## Matching a target effective electron mass within a set of crystals of space group Cm

Among 12 crystals of space group Cm, we look for an effective electron mass of 0.50 mₑ, give or take 0.05 mₑ. The candidates are calculated one after another using PBEsol in GPAW 26.7.0. The crystal structures were relaxed beforehand with PBE. For each candidate, the band gap is known from earlier calculations and appears below.

| candidate | band gap (eV) |
|---|---|
| In2SiGeO7 | 2.043 |
| ScAl4GaIn2N8 | 1.874 |
| LiZrTiBiO6 | 2.981 |
| YGaN2 | 1.465 |
| Ga7InAs3P5 | 0.747 |
| Al2Ga3InP6 | 1.224 |
| Al2In2AsP3 | 0.919 |
| HfSi2SnO8 | 2.573 |
| ScIn5N6 | 0.326 |
| Ga4AsP3 | 1.132 |
| Lu3GaO6 | 2.623 |
| WMoPb4O10 | 2.946 |

For crystals of space group Cm, earlier results suggest a simple guide: a larger band gap usually comes with a larger effective electron mass. Our first calculation is for YGaN2, and it gives an effective electron mass of 0.28 mₑ. Since the result is below the target, we pick a crystal with a larger band gap, namely ScAl4GaIn2N8 (1.874 eV). It gives 0.23 mₑ. This time the rule of thumb fails: ScAl4GaIn2N8 takes us further from the target, which shows that the band gap alone does not decide the outcome. We continue. With the result below the target, the next choice is HfSi2SnO8, which has a larger band gap of 2.573 eV. Its result is 0.47 mₑ. With this result within the tolerance, we have found our crystal after three runs in total.